At which biaxial strain in the (001) plane does the band gap of GeSnO4 (Cmmm) hit 0.91 eV, within 0.01 eV? We find out by running LDA calculations in GPAW. The crystal structures had been relaxed beforehand with PBEsol. We can run the calculations at -0.5, 0, +0.5 and +1 % and at no other settings.

The first run, at 0 %, gives 0.87 eV. This falls short of the target, but from one run the direction is unclear. A run at +1 % gives 0.78 eV.

The straight line through the two most recent runs hits the target around -0.44 %. At -0.5 %, the nearest available setting, we get 0.93 eV. No setting hits the target. The target of 0.91 eV falls between the results for -0.5 % and 0 %, but neither lands within the tolerance. The closest is -0.5 %, at 0.93 eV. A straight line between the two puts the target at roughly -0.33 %.